# Tuning the volume per atom of Na6CdBr8 (Fm-3m) by share of Na replaced by Li

Goal: find the share of Na replaced by Li at which the volume per atom of Na6CdBr8 (Fm-3m) reaches 21.6 Å³, within 0.3 Å³. Calculated with PBEsol in GPAW. The available settings are 0, 33.3, 50, 83.3 and 100 %. Nothing in between can be run.

Started at 0 %. Result: 27.5 Å³. Too high at the first run, which sat at the edge of the settings. So we can only go one way. The next run uses 50 %. Result: 24.7 Å³. Still short of target. Pushed on to 100 %. Result is 21.8 Å³. The result is within the tolerance. The search is finished after three runs.